Na2HCl (R-3m): setting band gap by biaxial strain in the (0001) plane

Na2HCl (R-3m): the biaxial strain in the (0001) plane that gives a band gap of 5.839 eV within 0.006 eV is sought. Each run uses PBE0@PBE in GPAW 26.7.0. Structures were relaxed beforehand with PBEsol. The available settings are -2.4, -1.6, -0.8 and 0 %, and no others can be run.

At 0 % the result is 5.798 eV. Starting at an end of the range gave a value that was too low. That leaves settings on one side only. The next run uses -1.6 % and gives 5.878 eV.

Drawing a line through the last two results gives about -0.82 %. At -0.8 % the result is 5.838 eV. This is within tolerance of the target, so the search ends.